Identifying, among crystals that contain oxygen, a crystal with a specified bulk modulus

Which of 10 crystals that contain oxygen has a bulk modulus of 44.1 GPa, to within 8.0 GPa? To answer this, the bulk modulus is calculated with MACE-MPA-0 in MACE for one candidate at a time.

The table below lists the formation energy of each candidate, taken from earlier calculations.

| candidate | formation energy (eV/atom) |
|---|---|
| HfTaO4 (R-3m) | -3.106 |
| TiSiO4 (Cmmm) | -2.942 |
| MgCd3O4 (P3m1) | -1.514 |
| TiSiPb2O6 (Fm-3m) | -2.218 |
| MgZnCd2SO3 (Pm) | -1.350 |
| Hf3Si2GeSn2O16 (Pmm2) | -2.643 |
| ScSbO4 (I4_1/amd) | -2.261 |
| Zn6Al3GaO12 (Cm) | -2.089 |
| Sr3NbGaO7 (I4mm) | -2.796 |
| BaCa2PbO (P4/mmm) | -1.471 |

Among crystals that contain oxygen, a higher formation energy has in earlier results mostly gone together with a lower bulk modulus. The search draws on this tendency.

For MgCd3O4, the first candidate, the calculation yields 91.2 GPa. Since the value exceeds the target, the next candidate should have a higher formation energy. The choice falls on MgZnCd2SO3 (-1.350 eV/atom), which gives 50.0 GPa. With this value, the crystal meets the target of 44.1 GPa and the search is complete after two runs.